## Selecting crystals of space group P-4m2 by Debye temperature

Which of 11 crystals of space group P-4m2 has a Debye temperature of 190 K, within 7 K? Candidates are calculated one after another with SevenNet-0+D3(BJ) in SevenNet 0.13.0. Each candidate's mean nearest-neighbour distance, taken from earlier calculations, is shown in the following table.

| candidate | mean nearest-neighbour distance (Å) |
|---|---|
| MgMnS2 | 2.401 |
| Al2SbAs | 2.516 |
| In2BiSb | 2.864 |
| Al4BiSb3 | 2.675 |
| Al2BiAs | 2.530 |
| In4BiSb3 | 2.847 |
| Al2AsP | 2.386 |
| In2BiAs | 2.738 |
| MgMnSe2 | 2.536 |
| Ba2Sr4SnPbO2 | 2.831 |
| Ga4BiSb3 | 2.665 |

In earlier results for crystals of space group P-4m2, crystals whose mean nearest-neighbour distance is larger mostly had a lower Debye temperature. The search follows this rule within the family. In2BiAs comes first. Its Debye temperature is 124 K. With the result too low, MgMnSe2 is chosen for its smaller mean nearest-neighbour distance of 2.536 Å. It returns 193 K. That value meets the target of 190 K, so this crystal is the one looked for.